# Screening crystals that contain magnesium for a target density

This section follows a search through 12 crystals that contain magnesium for a density of 4.2 g/cm³, with a tolerance of 0.1 g/cm³, where each candidate was calculated in turn with PET-OMat-S in UPET.

Each candidate's mean atomic mass, available before the search, appears in the table below.

| candidate | structure | mean atomic mass (u) |
|---|---|---|
| MgSe | rock salt | 52 |
| MgCd3Se2S2 | Cm | 73 |
| MgAu3 | Cu3Au type | 154 |
| Mg3Cd2O5 | I-4m2 | 38 |
| Mg2Cu | P6_222 | 37 |
| MgCu2S2 | I4/mmm | 43 |
| Mg6CdFeO8 | P4/mmm | 28 |
| Li2MgSn | Heusler | 39 |
| MgZnSi2O6 | Cm | 24 |
| MgNi2AgGe2 | Pmn2_1 | 66 |
| SrMgZnN2 | P2/c | 41 |
| Mg3ZnN | Pm-3m | 30 |

For crystals that contain magnesium, previous results indicate that the density is mostly higher when the mean atomic mass is higher, and the search made use of this. For MgNi2AgGe2, the first candidate, the calculated density is 7.1 g/cm³. Being too high, the result leads to Mg3ZnN, a candidate with a lower mean atomic mass of 30 u. Its calculation gives 3.2 g/cm³. A linear estimate from the two latest results places the target near a mean atomic mass of 39 u, so Li2MgSn, whose mean atomic mass of 39 u is the closest among those remaining, is next. It gives 3.5 g/cm³. A straight line through the last two results puts the target at a mean atomic mass of about 60 u. Of the candidates left, MgSe comes nearest, at 52 u, and it gives 4.1 g/cm³. That matches 4.2 g/cm³ within the tolerance, so this crystal is the one being looked for.